Question: at which share of I replaced by Br does the mean nearest-neighbour distance of NaI (rock salt) reach 2.9684 Å, within 0.0100 Å? Calculations with PET-OMAD-S in UPET answer it. We can run at 0, 25, 50, 75 and 100 % only.

At 25 %, the first run gives 3.1529 Å. The result is too high. To find the direction, a second run is made at 0 %, which gives 3.2043 Å. The last step moved away from the target, so the search turns to 50 %, on the other side. It gives 3.0902 Å. Moving further in the same direction, to 75 %, gives 3.0358 Å. The last step went the right way but not far enough, so the next run goes further, to 100 %: 2.9668 Å. That is close enough to the target of 2.9684 Å, and the search stops after five runs. An interpolation between runs gives about 99.4 % for exactly 2.9684 Å.